Aim: find the biaxial strain in the (001) plane at which Ba2TaFeO6 (P4/mmm) has a maximum atomic spin moment of 3.416 μB, within 0.010 μB. Calculations with PBE in VASP. Available settings for the runs: -1.5, 0, +1.5 and +3 %. No other values can be run.

The first calculation, at 0 %, yields 3.542 μB.

Too high. One run does not show which way to go, so a second run at -1.5 %: 3.409 μB.

The target was 3.416 μB, and this result is within tolerance. Done.

Exactly 3.416 μB would lie at about -1.42 %, interpolated from the runs.